The task is to set the strain along [0001] under uniaxial stress so that the band gap of GaN (wurtzite) is 1.53 eV, give or take 0.01 eV. We use PBE calculations in VASP 6.6.1. Only the following settings are possible for the runs: -2, -1, 0, +1 and +2 %.

The first result, at 0 %, is 1.71 eV. The value is too high. With only one run, we do not know which direction helps. We try -1 % next and get 1.76 eV. That step was in the wrong direction. The next run is at +1 %, on the opposite side. The result is 1.63 eV. The last two runs give a linear estimate of about +2.5 %. The nearest available setting is +2 %. It gives 1.53 eV. So the target of 1.53 eV is met within the tolerance. It took four runs.